This section searches 11 crystals that contain aluminium for one with an estimated Vickers hardness of 6.30 GPa, to within 0.30 GPa. Candidates are calculated one at a time with SevenNet-l3i5 in SevenNet 0.13.0.

Earlier calculations give the mean nearest-neighbour distance for each candidate, as shown in the following table.

```
candidate      structure  mean nearest-neighbour distance (Å)
Al2GaBAs4             Cm                               2.2930
Al2GaIn5As2P6         Cm                               2.4891
Al4As3P             Amm2                               2.4307
AlGa4InN6             Cm                               1.9535
AlGaInN3            P2_1                               1.9606
Al3GaPN3              Pm                               1.9627
Al2Ga4As3P3         P3m1                               2.4162
AlP             wurtzite                               2.3812
AlB2N3              Imm2                               1.6271
AlBP2                R3m                               2.0572
Al4SbP3             Amm2                               2.4192
```

The choice was guided by a trend seen in earlier results for crystals that contain aluminium, namely that a larger mean nearest-neighbour distance mostly comes with a lower estimated Vickers hardness.

The first calculation is made for AlB2N3 and gives 25.12 GPa. As this is above the target, the next candidate is Al2GaIn5As2P6, whose mean nearest-neighbour distance of 2.4891 Å is larger. Its calculation yields 5.14 GPa. By a linear estimate from the last two runs, the target lies at a mean nearest-neighbour distance of about 2.4391 Å. The calculation for the nearest remaining candidate, Al4As3P with 2.4307 Å, gives 4.95 GPa. The result for Al4As3P moved away from the target, contrary to the rule of thumb, which shows that the mean nearest-neighbour distance is not the only factor. The search nevertheless continues. Since the result lies below the target, the next candidate should have a smaller mean nearest-neighbour distance. This is AlP, with 2.3812 Å, and its calculation gives 6.16 GPa. Since this lies within the tolerance, the crystal in question is the one sought, and the search stops after four runs.